### Locating a crystal with a given defect formation energy among zinc vacancies

A defect formation energy of 3.91 eV is wanted, within 0.20 eV. The candidates are 16 zinc vacancies. Each is calculated in turn, with PET-OMat-S in UPET.

Earlier work provides outward shift of the neighbours for each candidate, as listed in the following table.

<table>
<tr><th>candidate</th><th>crystal structure</th><th>defect</th><th>mean outward shift of neighbours (Å)</th></tr>
<tr><td>Mg4ZnO5</td><td>R-3m</td><td>Zn vacancy, cell of 39 atoms</td><td>0.084</td></tr>
<tr><td>Zn3Se2S</td><td>P6_3mc</td><td>Zn vacancy (next to 3 S and 1 Se), cell of 35 atoms</td><td>0.025</td></tr>
<tr><td>ZnHg3Te2Se2</td><td>Cm</td><td>Zn vacancy, cell of 31 atoms</td><td>−0.072</td></tr>
<tr><td>BaZnAsF</td><td>P4/nmm</td><td>Zn vacancy, cell of 31 atoms</td><td>0.028</td></tr>
<tr><td>MgZn3O4</td><td>Cm</td><td>Zn vacancy (site 3 of 3), −2.4% biaxial strain in the (11-20) plane, cell of 31 atoms</td><td>0.130</td></tr>
<tr><td>Zn5CdSeS5</td><td>P3m1</td><td>Zn vacancy (site 1 of 5), cell of 35 atoms</td><td>−0.030</td></tr>
<tr><td>Mg2Zn5O7</td><td>R3m</td><td>Zn vacancy (site 1 of 5), cell of 41 atoms</td><td>0.259</td></tr>
<tr><td>Th3LaZn2</td><td>Fmm2</td><td>Zn vacancy, cell of 23 atoms</td><td>0.034</td></tr>
<tr><td>Ca2ZnN2</td><td>I4/mmm</td><td>Zn vacancy, cell of 24 atoms</td><td>0.208</td></tr>
<tr><td>MgZn2Cd3Te6</td><td>P3m1</td><td>Zn vacancy (site 2 of 2), cell of 35 atoms</td><td>−0.056</td></tr>
<tr><td>ZnS</td><td>P6_3mc</td><td>Zn vacancy (site 2 of 2), +1.6% biaxial strain in the (0001) plane, cell of 31 atoms</td><td>0.009</td></tr>
<tr><td>Zn6Se5S</td><td>Cm</td><td>Zn vacancy (site 4 of 6), cell of 23 atoms</td><td>−0.069</td></tr>
<tr><td>Zn2SiO4</td><td>I-42d</td><td>Zn vacancy, cell of 27 atoms</td><td>0.113</td></tr>
<tr><td>Zn6SeS5</td><td>P3m1</td><td>Zn vacancy (site 2 of 6), cell of 35 atoms</td><td>−0.148</td></tr>
<tr><td>MgZnO2</td><td>Pmn2_1</td><td>Zn vacancy, +0.8% biaxial strain in the (001) plane, cell of 31 atoms</td><td>0.210</td></tr>
<tr><td>MgZn4CdO6</td><td>P3m1</td><td>Zn vacancy (site 3 of 4), cell of 35 atoms</td><td>0.246</td></tr>
</table>

Earlier results for zinc vacancies show that those with a larger outward shift of the neighbours mostly have a higher defect formation energy. This is used to guide the choice.

The first choice is the Zn vacancy in Zn6Se5S, with a result of 3.23 eV. Too low a value is found. Next comes the Zn vacancy in Zn5CdSeS5, whose outward shift of the neighbours is larger, at −0.030 Å. The result is 3.57 eV. From a straight line through the last two results, about 0.009 Å is expected for the outward shift of the neighbours. The Zn vacancy in ZnS is nearest among those left, with 0.009 Å. It gives 3.88 eV. This crystal is accordingly the one looked for, and no further crystals are examined.